This part of the data set records a search for the thickness of a film with (001) faces that brings the mean nearest-neighbour distance of W2Mo (I4/mmm) to 2.689 Å, to within 0.004 Å, using calculations with PET-OMat-S in UPET. The settings available for runs are 4.7, 9.5, 14.2 and 18.9 Å, and each run uses exactly one of them.

The first run, at 18.9 Å, gives 2.701 Å. The search began at one end of the settings, where the result turned out too high. Only one direction was left open after that, and the following run, at 14.2 Å, gave 2.690 Å. As this lies within the tolerance of the target, the search ended at this point.